### Films that contain iodine: identification of a crystal with a target minimum direct gap

The task is to find which of 12 films that contain iodine has a minimum direct gap of 4.226 eV, within 0.100 eV. The minimum direct gap is calculated for one candidate at a time with r2SCAN in VASP.

Values of mean nearest-neighbour distance for each candidate, from earlier calculations, are listed below.

| candidate | crystal structure | film | mean nearest-neighbour distance (Å) |
|---|---|---|---|
| Cd2P3I(001) | C2/c | 3.7 Å | 2.43 |
| NaIO4(001) | I4_1/a | 8.8 Å | 1.89 |
| CsICl2(10-10) | R-3m | 5.4 Å | 2.80 |
| BiSeI(010) | Pnma | 8.5 Å | 2.77 |
| Au4IN(100) | I-4m2 | 3.6 Å | 2.12 |
| InI(100) | Cmcm | 9.5 Å | 3.19 |
| CsBaI3(010) | Pnma | 10.5 Å | 3.47 |
| Cd2PI(11-20) | P3m1 | 8.7 Å | 2.58 |
| Cs2IBr(110) | P4/mmm | 12.4 Å | 3.76 |
| CsTlICl(110) | P4mm | 13.7 Å | 3.16 |
| Cs2ZrI6(111) | Fm-3m | 20.0 Å | 3.15 |
| La3SiI5(010) | P-1 | 8.7 Å | 3.00 |

The selection uses a trend from earlier results for films that contain iodine: where the mean nearest-neighbour distance is larger, the minimum direct gap is mostly larger.

First run: NaIO4(001), with a minimum direct gap of 2.939 eV.

Too low. Moving to a larger mean nearest-neighbour distance, the next run is Cd2P3I(001) (mean nearest-neighbour distance 2.43 Å), with a result of 1.654 eV.

For Cd2P3I(001), the value shifted in the wrong direction. The mean nearest-neighbour distance therefore does not determine the result alone, and further candidates are needed. Since the value is below the target, CsBaI3(010) is chosen next for its larger mean nearest-neighbour distance of 3.47 Å. It yields 4.182 eV.

This is the required crystal. The search is complete after three runs.